# Which of the crystals that contain niobium has the wanted density?

Using SevenNet with SevenNet-0, candidates from 11 crystals that contain niobium are calculated one by one until the density matches 8.49 g/cm³ within 0.20 g/cm³.

Below, the known mean atomic mass of each candidate is listed:

| candidate | mean atomic mass (u) |
|---|---|
| Ti2Ta2NbIr5 (P4/mmm) | 151.16 |
| HfTi3NbN5 (R3m) | 48.50 |
| HfTi2NbPb4O12 (Amm2) | 69.40 |
| NbCo2 (cubic Laves) | 70.26 |
| Li2NbBiO6 (Amm2) | 41.18 |
| TaNbAs2O10 (P4mm) | 41.69 |
| TiNbB4 (Immm) | 30.67 |
| Sr2NbBiO6 (P4/mmm) | 57.31 |
| Cs3TaNb2O9 (Cmmm) | 60.63 |
| Nb4CrN5 (I4/mmm) | 49.37 |
| NbRu (CsCl type) | 96.99 |

Among crystals that contain niobium, earlier results show that a higher mean atomic mass mostly goes with a higher density. We use this to choose the next candidate. Starting with Sr2NbBiO6, the result is 6.10 g/cm³. That is too low, so the next candidate should have a higher mean atomic mass: NbCo2, with 70.26 u. It gives 9.10 g/cm³. Taking a straight line through the last two points, the target falls at a mean atomic mass of about 67.63 u. Nearest among the rest is HfTi2NbPb4O12 at 69.40 u, giving 8.39 g/cm³. That is within the tolerance, so this crystal is the answer, found after three runs.